## Finding a crystal with a chosen maximum zone-centre phonon frequency without LO shift among crystals of space group P4mm

Our question: which of 11 crystals of space group P4mm has a maximum zone-centre phonon frequency without LO shift of 198.1 cm⁻¹, within 30.0 cm⁻¹? We calculate the maximum zone-centre phonon frequency without LO shift for one candidate at a time, with SevenNet-l3i5 in SevenNet.

From earlier calculations, we have the following values of mean nearest-neighbour distance.

| candidate | mean nearest-neighbour distance (Å) |
|---|---|
| NaNbSb2O6 | 2.069 |
| Mn3In2Re3C2 | 2.143 |
| Fe2Ag3Pd3 | 2.685 |
| Mn3Co3Sn2 | 2.545 |
| CsRbClF | 2.960 |
| PdPt2Si3 | 2.477 |
| CaZrO3 | 2.107 |
| CoPd3Si4 | 2.407 |
| Mn2Cu2BiAs | 2.678 |
| Mg2ZnCuO4 | 2.118 |
| NaNbAl2O6 | 1.932 |

Among crystals of space group P4mm, a larger mean nearest-neighbour distance mostly goes with a lower maximum zone-centre phonon frequency without LO shift. This guides our choice.

First up: Mn3In2Re3C2. We get a maximum zone-centre phonon frequency without LO shift of 962.1 cm⁻¹. Above the target, so the next candidate should have a larger mean nearest-neighbour distance. CsRbClF, at 2.960 Å, gives 160.8 cm⁻¹. To bring the value up, the next candidate has a smaller mean nearest-neighbour distance: Fe2Ag3Pd3 (2.685 Å). The result is 205.4 cm⁻¹. We have found the crystal we were looking for. The search is over.